Task: find the biaxial strain in the (0001) plane at which Cu3TeS3Cl (R3m) has a density of 4.61 g/cm³, give or take 0.01 g/cm³. Each run uses PBEsol in SIESTA. We can only run the calculations at 0, +1, +2 and +3 %.

A first calculation at 0 % gives 4.73 g/cm³. The current value is too high. It is known that stretching a crystal usually lowers its density. This points towards +1 %, which gives 4.67 g/cm³. A linear estimate from the last two points puts the target near +2.0 %. We run at +2 %, the closest setting on offer, and get 4.61 g/cm³. The result falls within the tolerance. No further runs are needed.